Runs with PBEsol in VASP determine the pressure at which Ni3B (Pnma) has a volume per atom of 9.00 Å³, within 0.02 Å³. Only the settings 0, 3, 6 and 12 GPa are available for this search.

The first run, at 0 GPa, gives 9.10 Å³.

The current value is too high. It is known that pressure lowers the volume per atom. This points the search to 3 GPa, and the run there gives 8.99 Å³.

This meets the target of 9.00 Å³ within the tolerance, so no further run follows.

Exactly 9.00 Å³ would follow at about 2.73 GPa, by interpolation between the runs.